This search seeks the biaxial strain in the (001) plane for which the mean nearest-neighbour distance of AlRu (CsCl type) equals 2.5984 Å within 0.0030 Å. All runs are MACE-MPA-0 calculations in MACE 0.3.16. Only the settings -2.4, -1.2, 0, +1.2 and +2.4 % are available for calculation.

Starting at −1.2 %, the result is 2.5923 Å. The last result was too low. The relevant physical fact is that stretching a crystal usually moves its atoms apart. Accordingly, +1.2 % was chosen next. This run gave 2.6214 Å. The results at −1.2 % and +1.2 % bracket the target. A run at 0 %, between them, gives 2.6062 Å. The search stops at the neighbouring settings −1.2 % and 0 %. The target of 2.5984 Å lies between the two results. Neither of them is within the tolerance. We report −1.2 % as the closest, with 2.5923 Å. A straight-line estimate between the two gives about −0.7 %.